The task is to find which of 14 crystals of space group Pmmm that contain carbon has a Young's modulus of 460 GPa, within 10 GPa. We shall calculate the Young's modulus with PET-OMat-S in UPET, taking one candidate after another.

Earlier calculations give the mean nearest-neighbour distance for every candidate, as shown here.

```
candidate    mean nearest-neighbour distance (Å)
TiTa7C8                                   2.2227
Lu2FeCoC2                                 2.0175
Cr3FeC4                                   2.0202
Cr3NiC4                                   2.0259
HfTa3C4                                   2.2467
TiTa2VC4                                  2.1803
ZrNbCN                                    2.2548
VCr3C4                                    2.0379
ErHfC4                                    1.8986
TiCrCN                                    2.0888
Mn3In2Re3C2                               2.1891
NbCr5C6                                   2.0400
ErScC4                                    1.8841
ErTiC4                                    1.8545
```

For crystals of space group Pmmm that contain carbon, earlier results suggest that the Young's modulus is mostly higher where the mean nearest-neighbour distance is larger. This is our guide in choosing the next candidate.

1. Our first calculation is for Cr3NiC4, and it gives 310 GPa.
2. That is too low, so we pick a crystal with a larger mean nearest-neighbour distance: TiTa7C8, whose mean nearest-neighbour distance is 2.2227 Å. It gives 450 GPa.

This is close enough, so this crystal is our answer after two runs.